Which of the crystals that contain gallium has the effective hole mass we need

I looked for one of 11 crystals that contain gallium with an effective hole mass of 0.84 mₑ within 0.04 mₑ, calculating the candidates one by one with LDA in VASP.

The table below gives the band gap for each candidate, taken from earlier calculations.

| candidate | structure | band gap (eV) |
|---|---|---|
| YAl4GaN6 | P3m1 | 2.57 |
| ZnGa2Se2S2 | Cmm2 | 1.31 |
| LuAl2GaO6 | R3 | 4.38 |
| LuAlGa2S6 | R3 | 1.01 |
| Al2Ga3As4P | Cm | 1.27 |
| AlGaInN3 | P2_1 | 1.86 |
| GaIn2AsP2 | Imm2 | 0.54 |
| Al3Ga3As2P4 | Pmm2 | 1.18 |
| Al3Ga4As7 | Cm | 1.05 |
| Ga3In2As3P2 | R3m | 0.41 |
| Ga3InAs2P2 | Amm2 | 0.53 |

Among crystals that contain gallium, a larger band gap usually goes with a larger effective hole mass, at least in earlier results. That steered which candidates I picked. First up was AlGaInN3, at 0.50 mₑ. Too low, so I moved to a crystal with a larger band gap, namely YAl4GaN6 (2.57 eV), which gave 0.83 mₑ. With 0.83 mₑ, YAl4GaN6 is within range of 0.84 mₑ, which ended the search after two runs.